I went looking among 12 films that contain zinc for one with a surface energy of 1.0 J/m² (tolerance 0.1 J/m²), running SIESTA with PBE+D3 on one candidate after another. Earlier calculations give the mean nearest-neighbour distance for each candidate, as follows:

```
candidate          crystal structure    film  mean nearest-neighbour distance (Å)
ZnSe(110)                zinc blende   4.0 Å                                 2.43
ZnO(10-10)                  wurtzite   8.4 Å                                 1.93
NaZnP(100)                    P4/nmm   8.0 Å                                 2.57
Mg2Zn3Te5(010)                   R3m   4.4 Å                                 2.67
ZnCdTeSe(11-20)                  R3m   4.3 Å                                 2.55
MgZnSe2(11-20)                   R3m   8.3 Å                                 2.48
ZnHg2Te3(010)                   Imm2  20.6 Å                                 2.72
MgZnO2(010)                     Cmmm   3.9 Å                                 1.94
MgZnTe2(11-20)                  P3m1   4.4 Å                                 2.67
MgZn3CdSe5(11-20)                R3m   4.1 Å                                 2.46
ZnTe(11-20)                 wurtzite   8.7 Å                                 2.63
ZnSnO3(100)                     C2/m  19.0 Å                                 1.99
```

The choice was guided by earlier results on films that contain zinc: those with a larger mean nearest-neighbour distance mostly have a lower surface energy.

For ZnHg2Te3(010), my first calculation, I got 0.3 J/m².

That was too low. I tried MgZn3CdSe5(11-20) next, with a mean nearest-neighbour distance of 2.46 Å, which is smaller, and found 0.5 J/m².

Too low. Next I took ZnSe(110), whose mean nearest-neighbour distance is smaller (2.43 Å), and got 0.5 J/m².

As the last result was too low, the search moved to a smaller mean nearest-neighbour distance and took ZnSnO3(100) (1.99 Å), giving 1.0 J/m².

That makes this the crystal I was after, matching 1.0 J/m² closely enough.